The question here is which of 16 crystals that contain niobium has a formation energy of -0.77 eV/atom, within 0.10 eV/atom. The formation energy is calculated with r2SCAN in VASP, one candidate at a time.

The mean nearest-neighbour distance of each candidate is known from earlier calculations and is listed below.

```
candidate   structure  mean nearest-neighbour distance (Å)
NbMoS4           Cmmm                                 2.40
BaNaTiNbO6      F-43m                                 2.15
Nb6PC5          P-31m                                 2.25
Nb6InPb          Pm-3                                 2.73
Nb3AlCN3         Pmm2                                 2.12
ZrNbPb2O6       Fm-3m                                 2.20
HfNb2N3        P4/mmm                                 2.20
Nb3Ni4         I4/mmm                                 2.58
NbFeO4           P2/c                                 1.92
HfNb2CrC4         R3m                                 2.20
Hf3NbN4         Pm-3m                                 2.24
HfNb3Al2C2       P3m1                                 2.37
TiNbGe2          Cmmm                                 2.61
NbAg7           Im-3m                                 2.84
Ti2NbVGe8        C222                                 2.60
NbAlCu2        P4/mmm                                 2.58
```

The choice is guided by what earlier results show for crystals that contain niobium: where the mean nearest-neighbour distance is larger, the formation energy is mostly higher as well.

For the first candidate, Nb6InPb, the formation energy comes out as -0.01 eV/atom.

Since the result exceeds the target, the next choice is Nb3Ni4, whose mean nearest-neighbour distance of 2.58 Å is smaller. It yields -0.18 eV/atom.

A straight line through the two latest results meets the target at a mean nearest-neighbour distance of about 2.06 Å, so the next candidate is Nb3AlCN3, at 2.12 Å. It yields -0.99 eV/atom.

Drawing a straight line through the last two results, we expect the target near a mean nearest-neighbour distance of 2.24 Å. Hf3NbN4, with 2.24 Å, is the nearest remaining candidate and gives -1.78 eV/atom.

The rule of thumb fails for Hf3NbN4, whose result lies further from the target. So the mean nearest-neighbour distance is not the only thing that counts. We continue the search. Since the value falls short of the target, NbMoS4 was taken next because of its larger mean nearest-neighbour distance of 2.40 Å. The result is -0.81 eV/atom.

So this is the crystal that was looked for, and no further candidates need to be checked.